What biaxial strain in the (110) plane gives TiSiC2 (P-4m2) a minimum direct gap of 0.514 eV, within 0.006 eV? r2SCAN calculations in GPAW provide the answer. The structures were relaxed beforehand with PBEsol. The choice is limited to -3, -2, -1 and 0 %, since runs are possible only there.

The search starts at 0 %, which gives 0.554 eV. At the first setting, which lies at one end of those available, the value is too high. It follows that the next candidate is −2 %. This run gives 0.500 eV.

The target lies between the results at −2 % and 0 %, so the next run is at −1 %, between them. It gives 0.529 eV. The neighbouring settings −2 % and −1 % bracket the target of 0.514 eV, but neither result lies within the tolerance. The closest is −2 %, with 0.500 eV. A straight line between the two results reaches the target at about −1.5 %.